The objective was a transverse strain of -0.3 % (tolerance 0.1 %) for TaNb3B4 (Pm-3m), adjusted through the strain along [110] under uniaxial stress. Runs were done in UPET with PET-MAD-S 1.6. No runs could be made outside the settings -1.6, -0.8, +0.8 and +1.6 %.

At -1.6 %, the initial run yielded 0.5 %.
The last result was too high. The next setting, -0.8 %, was chosen on the side indicated by the fact that a crystal that is stretched in one direction usually shrinks across it. It gave 0.2 %.
A straight line through the last two runs reached the target at about +0.53 %. The nearest available setting was +0.8 %, which gave -0.2 %.
That value lay within the tolerance, and the search was closed.